Among 11 crystals that contain hafnium, the aim was to find one with an effective hole mass of 0.302 mₑ within 0.040 mₑ. The effective hole mass was calculated for one candidate at a time with r2SCAN in VASP. Earlier calculations had given the minimum direct gap of every candidate. These values are collected in the following table.

| candidate | structure | minimum direct gap (eV) |
|---|---|---|
| HfGe5N8 | I-4 | 1.9 |
| Hf5SiN8 | F-43m | 1.6 |
| Zr2HfTiO8 | I-4 | 4.0 |
| HfSnO4 | R-3m | 3.4 |
| Hf2As2S | P-3m1 | 1.3 |
| HfCdMoO6 | P312 | 2.7 |
| HfSi4GeN8 | Pm | 3.4 |
| ZrHfTiO6 | P3m1 | 2.4 |
| HfPtSn2Se8 | C2/m | 0.5 |
| ZrHf2GeO8 | R3m | 2.8 |
| Zr2Hf4SiGeO16 | P-4m2 | 4.5 |

Earlier results for crystals that contain hafnium had shown a tendency for those with a larger minimum direct gap to have a larger effective hole mass as well, and the search made use of this.

A first calculation for HfSnO4 yielded an effective hole mass of 1.097 mₑ. The result was too high, so a crystal with a smaller minimum direct gap was chosen next: ZrHfTiO6, with a minimum direct gap of 2.4 eV. It gave 0.712 mₑ. From the last two results, a straight line indicated a minimum direct gap of about 1.3 eV. Of the crystals not yet calculated, Hf2As2S (1.3 eV) was closest and gave 0.311 mₑ. This matched the target of 0.302 mₑ within the tolerance, so this crystal was the one being looked for.